The question here is at which pressure the mean nearest-neighbour distance of GaFe6Sn (P4/mmm) reaches 2.4935 Å, within 0.0030 Å. We answer it with PBEsol calculations in VASP. Runs can only be done at the following settings: 0, 5, 10 and 15 GPa.

The first run, at 0 GPa, gives 2.5485 Å. We know that pressure usually brings the atoms closer together. With the current value too high, that points toward 5 GPa, which comes out at 2.5282 Å. The last two runs, joined by a straight line, point to about 13.5 GPa. So we take 15 GPa, the closest available setting, which gives 2.4930 Å. This falls inside the tolerance, so the search is finished.

All runs mentioned so far are listed below in the order they were carried out.

```
pressure (GPa)	mean nearest-neighbour distance (Å)
0	2.5485
5	2.5282
15	2.4930
```